The task is to find a share of Pt replaced by Au for Pt (fcc). At that share of Pt replaced by Au, the lattice parameter a should be 4.1527 Å, within 0.0090 Å. Calculations with PBE in the unnamed plane-wave code answer this. The settings at which a calculation may be performed are restricted to 0, 37.5, 50, 75 and 100 %.

Start at 0 %. The result is 3.9697 Å. The first value was too low. It came from a setting at the end of the range. Every other setting lies on the same side. We try 37.5 % and get 4.0349 Å. The direction was right. The step was too short. So 50 % is next, and it gives 4.0585 Å. A straight line through the last two runs reaches the target at about 100 %. The nearest available setting is 100 %. It gives 4.1577 Å. This result is within the tolerance. In total the search used four runs.